### TiWGe (P-62m): density against biaxial strain in the (11-20) plane

For TiWGe (P-62m), the density depends on the biaxial strain in the (11-20) plane. Using MACE-MPA-0 in MACE 0.3.16, we search for the biaxial strain in the (11-20) plane that gives 10.71 g/cm³, within 0.01 g/cm³. Consider only -1, -0.5, 0, +0.5 and +1 %, since runs at any other setting are not possible here.

The run at 0 % returns 10.66 g/cm³. With the value too low, the next setting is chosen on the side indicated by the fact that stretching a crystal usually lowers its density. This is -1 %, and the result is 10.77 g/cm³. From the last two runs, a linear estimate gives -0.45 %. The run at the nearest setting, -0.5 %, yields 10.72 g/cm³. The result is within the tolerance of the target value, so no further run is needed. The search took three runs.